Our task is to find a crystal. It should have a maximum zone-centre phonon frequency without LO shift of 178.27 cm⁻¹, within 30.00 cm⁻¹. The candidates are 13 crystals that contain tungsten, and we calculate them one by one with PET-MAD-S 1.6 in UPET. Before we start, let us look at what is known. Earlier calculations provide the volume per atom of each candidate. The table lists them.

```
candidate  structure  volume per atom (Å³)
NbWMo2          Cmm2                  16.3
WPbO5             Pm                  13.8
Ta3WC4         Pm-3m                  10.9
Cs2TiWI6       P-3m1                  37.2
WMo3N4         P-6m2                  10.1
W2SiC          P-6m2                  12.5
W2TeO9          Cmmm                  14.8
W2MoSi5Ge         Cm                  13.6
HfWC2         P4/mmm                  11.1
Ta2W3CN4      I4/mmm                  10.7
TiVWN3          Amm2                   9.4
ReWMoS9         P3m1                  26.3
LiLaW2Se8        I-4                  27.1
```

Earlier work on crystals that contain tungsten gives us a hint. If the volume per atom is larger, the maximum zone-centre phonon frequency without LO shift is mostly lower. We follow this hint when choosing. We start with WMo3N4. The calculation gives 610.22 cm⁻¹. This result is too high. So we pick a crystal with a larger volume per atom. We choose ReWMoS9, whose volume per atom is 26.3 Å³. It gives 503.56 cm⁻¹. The value lies above the target. The next candidate should have a larger volume per atom. Cs2TiWI6 has 37.2 Å³, and it gives 187.54 cm⁻¹. This is the crystal we were looking for. The search stops here.